Calculations with r2SCAN in the unnamed code are used to determine the strain along [010] under uniaxial stress at which the volume per atom of SiGe5Sn4 (Imm2) equals 27.0 Å³, within 0.1 Å³. It is assumed that runs are possible at -1.5, 0, +1.5 and +3 % and at no other settings.

First, the calculation is carried out at +3 %. The result is 27.7 Å³. The next setting is fixed by the observation that stretching a crystal usually gives it more volume. As the present value is too high, the run is made at 0 %. It gives 27.3 Å³. From a linear estimate based on the last two results, the target should be reached near -2.3 %. The run is therefore made at -1.5 %, the closest setting available, and 27.0 Å³ is obtained. Since this lies within the tolerance, no further run is needed.